This section describes a search for the strain along [0001] under uniaxial stress that brings the mean nearest-neighbour distance of Al3Ni2 (P-3m1) to 2.427 Å, within 0.001 Å. All runs use PBEsol in the unnamed plane-wave code. Calculations are available only at the following settings: 0, +1, +2 and +3 %.

A first calculation is carried out at +2 %. It gives 2.435 Å. The present value is too high. As stretching a crystal usually moves its atoms apart, the appropriate next setting is +1 %. The calculation at this setting gives 2.426 Å. The deviation from 2.427 Å is within the tolerance. The search is therefore complete after two runs. The setting at which the value would equal 2.427 Å exactly is, by interpolation, about +1.11 %.